I look among 12 crystals that contain tellurium for one with a mean nearest-neighbour distance of 2.977 Å, to within 0.020 Å. Each candidate is calculated in turn with rev-vdW-DF2 in VASP 6.6.1.

For all candidates the mean atomic mass is known beforehand, as listed here:

```
candidate	mean atomic mass (u)
Sb2TeSe (P3m1)	113
Si4TeS7 (P1)	39
WTeSe (Pm)	130
Ge8TeSe5S2 (Pm)	73
NbMoTe3Se (P3m1)	108
GeSnTe2 (P4mm)	112
BiSb3Te4Se2 (Pm)	124
Sn2Pb2Te3Se (Pm)	139
ZrPdTe4 (P-3m1)	118
Bi6Te7Se2 (C2/m)	154
Pd2TeSe3 (P2_1)	96
Ti2Te3Se3 (Pm)	89
```

In earlier results for crystals that contain tellurium, mean atomic masses and mean nearest-neighbour distances mostly rise together, a higher mean atomic mass with a larger mean nearest-neighbour distance. That guides which candidate I try.

First candidate: Bi6Te7Se2. Its mean nearest-neighbour distance comes out as 3.017 Å. Too high. I switch to a lower mean atomic mass, choosing Sn2Pb2Te3Se at 139 u: 2.958 Å. That is the one. I stop here.